Determination of the pressure that yields a target lattice parameter a in NbN (rock salt)

The question addressed here is at which pressure the lattice parameter a of NbN (rock salt) reaches 4.396 Å, within 0.001 Å. It is answered by PBE calculations in GPAW. Only the settings 0, 1.5, 3 and 4.5 GPa are accessible to the calculations.

The initial run is made at 0 GPa and yields 4.410 Å. The current value is too high. It is known that pressure usually shortens the lattice parameters. The search therefore moves to 1.5 GPa, which yields 4.403 Å. From a linear estimate based on the last two runs, the target lies at about 3.0 GPa. The next run is therefore made at 3 GPa, the nearest available setting, and gives 4.396 Å. This value meets the target of 4.396 Å within the tolerance, and no further run is needed.